Calculations with PET-OMAD-S in UPET are used to identify which of 8 crystals of space group P-43m reaches a transverse speed of sound of 1.347 km/s, within 0.070 km/s. The candidates are treated one at a time. Previous calculations have established the volume per atom of all the candidates, which are summarised in the table below.

| candidate | volume per atom (Å³) |
|---|---|
| Cd3HgTe4 | 34.35 |
| Zn3BeS4 | 17.85 |
| Mg7CdSi4 | 21.03 |
| Hg4SeS3 | 26.17 |
| Cd3HgSe4 | 28.30 |
| Cd3HgS4 | 24.87 |
| Cu3AsSe4 | 20.97 |
| ZnCd3S4 | 23.25 |

Earlier results for crystals of space group P-43m show that those with a larger volume per atom mostly have a lower transverse speed of sound, and this guides the choice among the candidates. For Cd3HgSe4, the first crystal examined, the result is 1.541 km/s. The result exceeds the target, and the search turns to a larger volume per atom. The choice is Cd3HgTe4, at 34.35 Å³, which yields 1.403 km/s. That matches the target of 1.347 km/s, so this crystal is the one being looked for.